Among 15 crystals that contain indium, one with a mean nearest-neighbour distance of 2.654 Å (tolerance 0.020 Å) is sought. Each candidate is calculated in turn with PET-OMAD-S+D3(BJ) in UPET 0.3.1.

The table gives the known mean atomic mass for every candidate.

```
candidate       structure  mean atomic mass (u)
Al4In3As6N            R3m                 65.42
AlIn3As4              R3m                 83.89
AlIn4Sb3As2           R3m                100.14
InB7N8               Amm2                 18.91
YSc2InN4             C2/m                 43.71
Ga3InO6                R3                 42.00
GaIn4As5               Cm                 90.36
Al2In4B2Sb3As5       Amm2                 79.67
Sc3AlInN5              Cm                 34.67
Ga4InN5             I-4m2                 46.37
Al3In2P5             Imm2                 46.55
AlGaIn2As2P2         Fmm2                 67.27
Y2Sc2AlInN6          P2/m                 41.13
Al3InSb2As2            C2                 73.64
AlGaInN3             P2_1                 42.26
```

In earlier results for crystals that contain indium, mean atomic masses and mean nearest-neighbour distances mostly rise together, a higher mean atomic mass going with a larger mean nearest-neighbour distance. This guides the choice.

The first candidate is Al2In4B2Sb3As5, with a mean nearest-neighbour distance of 2.347 Å. Below the target, so a higher mean atomic mass is needed: AlIn4Sb3As2, at 100.14 u, gives 2.662 Å. So this crystal is the one sought.